## AsTe (rock salt): setting strain normal to the plane by biaxial strain in the (111) plane

This search looks for the biaxial strain in the (111) plane at which the strain normal to the plane of AsTe (rock salt) comes to -1.34 %, to within 0.10 %. PBE calculations, run in VASP 6.6.1. We can compute at -1, -0.5, +0.5 and +1 %, and at no setting in between.

The starting run, at +0.5 %, yields -0.74 %.

As a crystal that is stretched in a plane usually gets thinner across it, a value that is too high calls for a step toward +1 %. That run gives -1.37 %.

The target is met within tolerance after two runs. No further runs.